### Finding the share of Be replaced by Ru that gives TiBe (CsCl type) a chosen entropy at 298 K

This search concerns TiBe (CsCl type). We want its entropy at 298 K to come to 26.8 J/(K·mol of atoms), within 0.3 J/(K·mol of atoms), by choosing the share of Be replaced by Ru. Each setting is calculated with PET-OMAD-S in UPET 0.3.1. Only a fixed set of settings is available. These are 0, 25, 50, 75 and 100 %.

The first run is at 50 %. It gives 24.7 J/(K·mol of atoms).

The result is below the target. We do not yet know the direction. A second run at 100 % gives 26.7 J/(K·mol of atoms).

The value lies within the tolerance. We stop after two runs.